# The pressure at which Sr2TiNbO6 (P4/mmm) reaches the wanted lattice parameter c

To find the pressure that gives Sr2TiNbO6 (P4/mmm) a lattice parameter c of 7.972 Å (within 0.004 Å), I ran MACE 0.3.16 with MACE-MPA-0 at several settings. The calculations can only be done at 0, 2, 4 and 6 GPa, so those are the values to pick from.

The first run, at 0 GPa, gave 8.034 Å. We are too high at this point. It is known that pressure usually shortens the lattice parameters. That points to 2 GPa, which gives 8.003 Å.

A straight line through the last two runs reaches the target at about 4.0 GPa. The nearest available setting is 4 GPa. It gave 7.974 Å. This lies within the tolerance of the target. The search took three runs.